The question addressed was at what share of Ba replaced by Sr the lattice parameter c of BaAlGeH (P3m1) would be 5.10 Å, with a tolerance of 0.01 Å. It was answered by a series of PBEsol calculations in VASP. The calculations were restricted to 0, 33.3, 66.7 and 100 %, and no other settings were available.

The first run, at 66.7 %, gave 4.93 Å. The result fell short of the target. With only one run, the direction of change was not yet known, so a further run was made at 100 %, which gave 4.84 Å. A linear estimate from the last two runs placed the target near 4 %. The run was made at the closest available setting, 0 %, and gave 5.09 Å. This value satisfied the tolerance set for the target, and the search finished after three runs in total.